Finding the biaxial strain in the (0001) plane that sets the band gap of In4Se3S (R3m)

Which biaxial strain in the (0001) plane brings the band gap of In4Se3S (R3m) to 1.25 eV within 0.03 eV? Runs with HSE06 in PySCF 2.15.1 answer this. Before the calculations, the structures were relaxed with PBE+D3(BJ). The search is limited to -2.4, -1.6, -0.8 and 0 %. Runs at other settings are not possible.

We start at −0.8 %. The result is 0.92 eV. That is too low. We need a second point to see the trend and choose −1.6 %. The result is 1.08 eV. The linear estimate is about −2.45 %. We use −2.4 %, the nearest setting, and obtain 1.25 eV. The value is close enough. The search ends after three runs.